### The biaxial strain in the (11-20) plane at which GaInO3 (P6_3/mmc) reaches a given minimum direct gap

This part of the data set asks at which biaxial strain in the (11-20) plane the minimum direct gap of GaInO3 (P6_3/mmc) reaches 4.183 eV, within 0.020 eV. The answer comes from calculations with GLLB-SC in GPAW 26.7.0. Structural relaxation was done beforehand with LDA, and the values here were calculated on those structures. Calculations exist at -4.5, -3, -1.5 and 0 %. Settings in between were not run.

The search starts at -3 %, where the result is 4.284 eV. This is too high. With one run it is not yet clear which way to go, so a second run is made at -4.5 %. It gives 4.358 eV. A straight line through the last two runs reaches the target at about -1.0 %. The nearest available setting is -1.5 %, which gives 4.183 eV. This is within the tolerance, and the search ends after three runs.